Which of 9 crystals with the fluorite structure that contain hydrogen has a density of states near the Fermi level of 0.55 states/eV per atom, within 0.01 states/eV per atom? The density of states near the Fermi level is calculated with r2SCAN in GPAW, one candidate at a time. Earlier calculations give the following values of volume per atom for the candidates:

| candidate | volume per atom (Å³) |
|---|---|
| VH2 | 6.186 |
| TiH2 | 7.122 |
| MgH2 | 8.794 |
| LaH2 | 15.159 |
| HfH2 | 8.705 |
| YH2 | 11.683 |
| ScH2 | 9.007 |
| LuH2 | 10.357 |
| ZrH2 | 9.177 |

Among crystals with the fluorite structure that contain hydrogen, those with a larger volume per atom have mostly had a lower density of states near the Fermi level in earlier results, and the choice of candidates follows this.

The search starts with ZrH2, whose density of states near the Fermi level comes out as 0.44 states/eV per atom. This is too low, so a crystal with a smaller volume per atom comes next: TiH2, with 7.122 Å³. It gives 0.55 states/eV per atom. The value falls inside the tolerance, so the search stops with this crystal.